This section follows a search for the biaxial strain in the (001) plane that brings the volume per atom of CdS (zinc blende) to 24.8 Å³, with a tolerance of 0.1 Å³, based on Stillinger-Weber runs in LAMMPS 22 Jul 2025. Runs are available at -3, -2, -1 and 0 % and at no other settings, which means the setting in question can only be one of these.

The initial run is made at −3 % and gives 23.8 Å³. It is known that stretching a crystal usually gives it more volume. With the current value too low, this pointed the search toward −1 %, and the run there gave 24.5 Å³.

From a straight line through the last two runs, the target should be reached at about −0.1 %. The next run is therefore made at 0 %, the nearest setting available, and gives 24.8 Å³. The result is within the tolerance of the target, which concludes the search.

Taken together, the runs described above are summarized below in the order of their execution.

| strain (%) | volume per atom (Å³) |
|---|---|
| −3 | 23.8 |
| −1 | 24.5 |
| 0 | 24.8 |